To identify which of 10 crystals of space group P4/mmm reaches a bulk modulus of 254.69 GPa, within 8.00 GPa, the candidates are calculated in turn with PET-OMAD-S in UPET 0.3.1.

The table below lists the volume per atom of the candidates as known from earlier calculations.

| candidate | volume per atom (Å³) |
|---|---|
| Ag6AsP | 16.56 |
| TiAlC2 | 9.83 |
| NbRh | 15.31 |
| TiZnIr2 | 13.89 |
| Li2InPb | 20.20 |
| GePbSe2 | 25.35 |
| TiNb2Al | 16.78 |
| Cs2CdSnCl6 | 30.82 |
| Cs2ScCuBr6 | 30.55 |
| Ti2Al5Mo | 15.34 |

Among crystals of space group P4/mmm, a lower bulk modulus is mostly seen where the volume per atom is larger, according to earlier results. This guides the selection.

For NbRh, taken first, the bulk modulus is found to be 218.17 GPa. The value lies below the target. The next candidate, TiZnIr2, has a smaller volume per atom (13.89 Å³) and yields 229.60 GPa. With a straight line through the last two results, the target is placed at a volume per atom of about 10.77 Å³. Of the candidates left, TiAlC2 is nearest, at 9.83 Å³, and the result is 255.23 GPa. This crystal matches the target of 254.69 GPa, and the search is stopped.